The goal is a minimum direct gap of 2.7 eV, within 0.1 eV. We test 12 crystals of three elements one by one, using PBE in SIESTA. We used structures relaxed with PBEsol.

The known mean atomic masses of the candidates are as follows.

```
candidate           mean atomic mass (u)
NaNbO3 (Amm2)                      32.78
AlGa3O6 (Pm)                       33.21
La2TiO5 (Pnma)                     50.71
SiSn6O8 (P6_3mc)                   57.89
AlGaO3 (R32)                       28.94
MgSnO3 (R32)                       38.20
SnSiO4 (P2)                        35.13
Sc2SO2 (P6_3/mmc)                  30.79
Al3InO6 (R-3)                      29.18
SiPbP2 (P3m1)                      74.31
SrIn2P2 (P6_3/mmc)                 75.84
HfSiO4 (P2_1)                      45.10
```

The choice follows a trend from earlier results for crystals of three elements: where the mean atomic mass is higher, the minimum direct gap is mostly smaller.

First, Al3InO6: the minimum direct gap is 3.8 eV. This is too high, so a crystal with a higher mean atomic mass is next: HfSiO4, with 45.10 u. It gives 2.8 eV. This crystal matches the target of 2.7 eV. No further candidates are needed.